Among 9 crystals that contain tungsten, one with a density of states near the Fermi level of 0.64 states/eV per atom (within 0.02 states/eV per atom) is sought. Candidates are calculated one after the other with PBE in CP2K 2026.2.

The mean atomic mass is already known for every candidate and is listed below.

| candidate | structure | mean atomic mass (u) |
|---|---|---|
| Zr3WSi4 | Pm | 71 |
| WGe2O6 | C222 | 47 |
| ZrWSi2Ge2 | C2 | 79 |
| WPb2 | P6_222 | 199 |
| NbVW2 | P2/m | 128 |
| ZrWGe2 | Immm | 105 |
| Ga3W | I4/mmm | 98 |
| TiNb3Ru5W | Pm | 102 |
| AgW2 | I4/mmm | 159 |

Since earlier results for crystals that contain tungsten show that a higher density of states near the Fermi level is mostly found together with a higher mean atomic mass, the candidates were chosen accordingly.

1. The first candidate is WGe2O6, for which a density of states near the Fermi level of 0.19 states/eV per atom is obtained.
2. As the result is below the target, AgW2 was chosen next for its higher mean atomic mass (159 u). This gives 0.60 states/eV per atom.
3. This is too low, so a crystal with a higher mean atomic mass is taken next: WPb2, with a mean atomic mass of 199 u. It gives 0.63 states/eV per atom.

For WPb2, 0.63 states/eV per atom is obtained, close enough to 0.64 states/eV per atom, so the search ends after three runs.